To find the pressure that gives Sr2ScS3F (I4mm) a volume per atom of 23.50 Å³ (within 0.09 Å³), I ran a series of PBE calculations in VASP 6.6.1. Only the following settings can be run: 0, 1.5, 3 and 4.5 GPa.

Starting at 4.5 GPa, the calculation gives 22.93 Å³. The value so far is too low. Since pressure lowers the volume per atom, the next setting to try is 1.5 GPa, which gives 24.01 Å³. Drawing a straight line through the last two points puts the target near 2.9 GPa. I used 3 GPa, the closest available setting, and got 23.44 Å³. This result is close enough to 23.50 Å³, and the search ends after three runs.